The aim is to find which of 9 crystals that contain lanthanum has a Fermi velocity of 2.343 ×10⁵ m/s, within 0.060 ×10⁵ m/s. The Fermi velocity is calculated for one candidate at a time with PBE in VASP.

Earlier calculations provide the volume per atom for all candidates, as listed below.

```
candidate  structure  volume per atom (Å³)
Li2LaCd      Heusler                 23.39
CaLa2Hf        P-3m1                 33.46
LaGaCd         P-6m2                 25.83
CaLa2Sc        P-3m1                 35.03
LaTiPt2      Heusler                 20.60
Li2LaGa      Heusler                 20.47
LaSc3          Fm-3m                 27.58
LiLaAg         P-6m2                 24.90
Li2LaSn      Heusler                 21.71
```

Among crystals that contain lanthanum, a larger volume per atom has mostly gone together with a lower Fermi velocity in earlier results, and the choice was made accordingly.

1. Starting with LaTiPt2, the calculated Fermi velocity is 2.999 ×10⁵ m/s.
2. Since the value is too high, the next candidate should have a larger volume per atom. Li2LaCd (23.39 Å³) is chosen and gives 2.594 ×10⁵ m/s.
3. From the last two results, a linear estimate gives roughly 25.12 Å³ for the volume per atom. The candidate left that comes nearest is LiLaAg (24.90 Å³). It gives 3.155 ×10⁵ m/s.
4. The value for LiLaAg is further from the target than expected from its volume per atom, which shows that volume per atom is not all that counts. Because the result is too high, LaSc3 is calculated next, as its volume per atom of 27.58 Å³ is larger. It gives 2.325 ×10⁵ m/s.

With this result the search is complete: this crystal is the one required.